Aim: among 9 boron-doped crystals that contain germanium, find one with a maximum gap near the Fermi level of 0.407 eV, within 0.100 eV. Candidates are calculated one by one with PBE in VASP 6.6.1. Earlier calculations give the distance to the site's neighbours of each candidate:

```
candidate	crystal structure	defect	mean distance to neighbours (Å)
Si7Ge3	R3m	B-doped, cell of 30 atoms	2.1184
Ge3N4	P6_3/m	B-doped, cell of 28 atoms	1.6225
BaHgGeSe4	Ama2	B-doped, cell of 28 atoms	2.0765
Si3GeO8	P-4	B-doped, cell of 24 atoms	1.4714
Si2GeO6	C2	B-doped, cell of 36 atoms	1.4765
ZnGeO3	R-3	B-doped, cell of 40 atoms	1.4160
Si3GeC4	P3m1	B-doped, cell of 32 atoms	1.9665
Si11Ge	P3m1	B-doped, cell of 48 atoms	2.1065
SiGeN2O	Cm	B-doped, cell of 30 atoms	1.5644
```

Among boron-doped crystals that contain germanium, those whose distance to the site's neighbours is larger have mostly shown a smaller maximum gap near the Fermi level in earlier results. The search uses this as a guide.

1. The search starts with B-doped Si2GeO6, which gives 4.176 eV.
2. The result is too high. Next comes B-doped Si7Ge3, whose distance to the site's neighbours is larger (2.1184 Å). It gives 0.471 eV.

That matches the target of 0.407 eV, so this is the crystal sought, found after two runs.